The target is a Young's modulus of 46.0 GPa, with a tolerance of 10.0 GPa, among 11 crystals of space group R3m. Each candidate is calculated separately with SevenNet-0 in SevenNet. Earlier calculations give the mean nearest-neighbour distance for every candidate, listed below.

| candidate | mean nearest-neighbour distance (Å) |
|---|---|
| MgPbSeS | 2.7824 |
| Al3Ga2As4P | 2.4484 |
| TiMoN | 2.0530 |
| MgZnCd2S4 | 2.4522 |
| AlB4N5 | 1.5681 |
| Mg2Cu3O5 | 1.9705 |
| Ta2VCo6Ni3 | 2.4693 |
| Al3Ga2As5 | 2.4793 |
| ZrHf2TiN4 | 2.2136 |
| TiTaSiC | 2.2763 |
| BaPbSeS | 3.1313 |

Among crystals of space group R3m, a larger mean nearest-neighbour distance has mostly gone with a lower Young's modulus in earlier results, so the next candidate is chosen accordingly.

The search begins with Ta2VCo6Ni3, which gives 159.3 GPa. That is too high, so the next pick has a larger mean nearest-neighbour distance: MgPbSeS, with 2.7824 Å. It gives 66.8 GPa. The result is above the target, so I moved to a crystal with a larger mean nearest-neighbour distance, namely BaPbSeS at 3.1313 Å. It gives 38.9 GPa. With this result inside the tolerance, the search is complete after three runs.